This entry records a search over biaxial strain in the (010) plane for HfTiGe2O8 (C2/m). The target is a band gap of 3.101 eV, within 0.005 eV, and each run is an HSE06 calculation in VASP 6.6.1. The crystal structures were relaxed beforehand with r2SCAN, not with the method used here. The available runs cover -2, -1, 0, +1 and +2 % and nothing in between.

My first calculation is at -1 %. It gives 3.127 eV.

The value is too high. With a single run I cannot tell the direction, so I make a second run at +1 %, which gives 3.082 eV.

Drawing a straight line through the last two results puts the target at about +0.2 %. At 0 %, the nearest setting I can use, the result is 3.100 eV.

That is within the tolerance, so I ended the search here after three runs.